The aim here is to find the shear strain between [001] and [100] at which the maximum zone-centre phonon frequency without LO shift of NiMo (Pmma) reaches 263.9 cm⁻¹, within 0.9 cm⁻¹. This is done with calculations using PET-MAD-S 1.6 in UPET 0.3.1. No settings other than 0, +2.25, +4.5 and +6.75 % can be used in the calculations.

The value at 0 %, the first setting tried, is 260.5 cm⁻¹. Since the first result was too low and it came from the setting at the very end of the range, the search had to move in the only direction left. This led to +4.5 %, which gave 269.5 cm⁻¹. The last two results suggest, using a straight line, that the target lies at about +1.7 %. The run at +2.25 %, the nearest available setting, gives 263.4 cm⁻¹. The result is within the tolerance, so the search is complete after three runs.